The task is to find the biaxial strain in the (001) plane at which AlIn2Sb2P (Cm) has a volume per atom of 30.7 Å³, to within 0.1 Å³. The calculations use PBE in VASP. For this question, results exist at -0.8, 0, +0.8 and +1.6 % only.

We begin at −0.8 %, where the calculation gives 30.2 Å³.
Because stretching a crystal usually gives it more volume, a result that is too low tells us which side to search on. The next run uses +0.8 % and gives 30.7 Å³.
Since this lies within the tolerance, the search is finished.